**Identifying a crystal with a prescribed transverse speed of sound among crystals that contain phosphorus**

The goal was to identify which of 12 crystals that contain phosphorus has a transverse speed of sound of 2.602 km/s to within 0.050 km/s. For this purpose, the transverse speed of sound was calculated with SevenNet-l3i5 in SevenNet, one candidate after another.

The mean atomic mass of each candidate is already known and is listed in the following table.

| candidate | structure | mean atomic mass (u) |
|---|---|---|
| Sr2Ti2P2OF2 | I4/mmm | 42.99 |
| ScGaP2O8 | P-4 | 25.38 |
| Al3Ga3AsP5 | Cm | 43.33 |
| TiMoP2 | Imm2 | 51.44 |
| GaInP2 | R3m | 61.62 |
| Al5SbAs3P | R3m | 51.24 |
| AlInSbP | P3m1 | 73.63 |
| Al2Ga4PN5 | P1 | 36.16 |
| In3SbP2 | I-4m2 | 88.03 |
| Al3Ga2In2P7 | I-4m2 | 47.63 |
| W6P5N | P-62m | 105.99 |
| CdPbP2 | P-4m2 | 95.39 |

Since earlier results for crystals that contain phosphorus show that a lower transverse speed of sound is mostly found where the mean atomic mass is higher, the search was directed accordingly.

The search started with TiMoP2, whose transverse speed of sound comes out as 3.531 km/s. As the value lies above the target, the search continued with CdPbP2, which has a higher mean atomic mass of 95.39 u and gives 1.916 km/s. A straight line through the last two results puts the target at a mean atomic mass of about 76.72 u. Of the candidates left, AlInSbP comes nearest, with 73.63 u. It gives 2.382 km/s. A straight line through the last two results puts the target at a mean atomic mass of about 63.36 u. Of those left, GaInP2 comes nearest (61.62 u), and it gives 2.846 km/s. The search does not yield a crystal with the desired properties. On the basis of the results already in hand and the rule that directed the choice of candidates, such a crystal would have a mean atomic mass from 61.62 u to 73.63 u, but none of the untried candidates lies in this range. The nearest approach to it came from AlInSbP, with 2.382 km/s.